At what pressure does the volume per atom of AlCo (CsCl type) reach 11.178 Å³, within 0.030 Å³? We answer this with PBEsol calculations in VASP. Calculations can only be run at the following settings: 0, 3, 6, 9 and 12 GPa.

We started at 0 GPa, which gives 11.243 Å³.
So far the result is too high, and pressure lowers the volume per atom. That points to 3 GPa, which gives 11.076 Å³.
The target of 11.178 Å³ is bracketed by 0 GPa and 3 GPa, which sit next to each other among the settings. Neither result is within the tolerance. 0 GPa is the nearer, at 11.243 Å³, and a straight line between the two reaches the target at about 1.2 GPa.